## Crystals of space group Cm screened for a target effective electron mass

Which of 10 crystals of space group Cm has an effective electron mass of 0.449 mₑ, within 0.020 mₑ? The effective electron mass is calculated with PBE in VASP, one candidate at a time.

The band gap of each candidate, taken from earlier calculations, is listed below.

```
candidate     band gap (eV)
Sc2SiGeO7               4.3
Al3Ga5As8               0.7
Al3GaIn2P3N3            0.8
Rb2K2Se3S3              0.9
Al3Ga4InN8              1.7
Ga3InN4                 0.9
Mg6Te5S                 2.0
ZnAlGa3CdO8             1.2
Al5Ga3As7P              1.2
GaIn2P3                 0.7
```

Among crystals of space group Cm, earlier results indicate that a larger band gap mostly goes with a larger effective electron mass. The choice of candidates was guided by this.

1. The first candidate is Sc2SiGeO7. Its effective electron mass comes out as 2.381 mₑ.
2. To bring the value down, Al5Ga3As7P is calculated (band gap 1.2 eV, smaller): 0.083 mₑ.
3. A straight line through the last two results puts the target at a band gap of about 1.7 eV. Of those left, Al3Ga4InN8 comes nearest (1.7 eV) and gives 0.196 mₑ.
4. Since the result is too low, Mg6Te5S follows, its band gap being larger at 2.0 eV. It gives 0.216 mₑ.

No untried candidate lies between 2.0 eV and 4.3 eV in band gap, which is the range indicated for the wanted crystal by the results and the search rule. The search was therefore stopped after four runs. Closest value recorded: 0.216 mₑ, for Mg6Te5S.